This section looks for the biaxial strain in the (110) plane at which the maximum zone-centre phonon frequency without LO shift of SnO2 (rutile) comes to 722.63 cm⁻¹ (to within 5.00 cm⁻¹). The calculations use PBE in SIESTA 5.4.2. Calculations can be run only at the following settings: -2.4, -1.2, 0, +1.2 and +2.4 %.

The first run, at 0 %, gives 696.58 cm⁻¹. This is below the target. With only one result, the direction is not yet known, so a second run at +2.4 % is needed. It yields 660.90 cm⁻¹.

From the last two runs, a linear estimate places the target near -1.8 %. The run at -1.2 %, the nearest available, yields 721.75 cm⁻¹. Since this is close enough to 722.63 cm⁻¹, the search ends at this point.